Which of 10 crystals of space group Cmc2_1 that contain selenium has a density of 6.6 g/cm³, within 0.1 g/cm³? We calculate the density for one candidate at a time with PET-OMat-S in UPET 0.3.1.

The mean atomic mass of each candidate is already known and appears in the table below.

| candidate | mean atomic mass (u) |
|---|---|
| Na6ZnSe2S2 | 38.67 |
| Cd3SeS2 | 80.05 |
| Mg2ZnSe2S | 50.67 |
| Ba2YInSe5 | 97.03 |
| Mg3Se2S | 43.82 |
| GeSnSe2 | 87.32 |
| MgCd2Se3 | 81.01 |
| Cu2GeSe2S | 64.95 |
| LaTaSe4 | 105.96 |
| MgZn2Se2S | 57.51 |

Earlier results for crystals of space group Cmc2_1 that contain selenium show that those with a higher mean atomic mass mostly have a higher density. This guides the choice of the next candidate. We start with MgZn2Se2S, which gives 4.1 g/cm³. To bring the result up toward the target, we choose a higher mean atomic mass: Ba2YInSe5 with 97.03 u, giving 5.2 g/cm³. The result lies below the target. We move to a higher mean atomic mass and take LaTaSe4 (105.96 u), which yields 6.6 g/cm³. This crystal is the one the search looks for, so the search ends here.